Which crystal fits? A target maximum zone-centre phonon frequency without LO shift among crystals of space group Cmmm

Which of 10 crystals of space group Cmmm has a maximum zone-centre phonon frequency without LO shift of 281.0 cm⁻¹, within 20.0 cm⁻¹? We calculate the maximum zone-centre phonon frequency without LO shift for one candidate at a time. Each run uses PET-MAD-S 1.6+D3(BJ) in UPET.

Each candidate comes with a known mean atomic mass. Here are the values.

\begin{tabular}{lr}
\hline
candidate & mean atomic mass (u) \\
\hline
K2Ca2BrCl5 & 41.55 \\
NbGaF8 & 31.46 \\
Sc3InN4 & 38.21 \\
SrZnH2F2 & 32.17 \\
Cs2Ca2BrCl5 & 60.31 \\
ScAuF4 & 52.99 \\
Sc3GaN4 & 32.58 \\
Sc3AlN4 & 27.23 \\
AuSbF4 & 65.79 \\
ZrTiO4 & 33.85 \\
\hline
\end{tabular}

The choice is guided by earlier results for crystals of space group Cmmm. In those, the mean atomic mass and the maximum zone-centre phonon frequency without LO shift mostly move in opposite directions. A higher mean atomic mass therefore points to a lower maximum zone-centre phonon frequency without LO shift.

We begin with SrZnH2F2, which gives 1336.3 cm⁻¹. We are above the target. Next is Cs2Ca2BrCl5, with a higher mean atomic mass of 60.31 u. Its result is 282.9 cm⁻¹. This is the crystal we were looking for. The search stops here.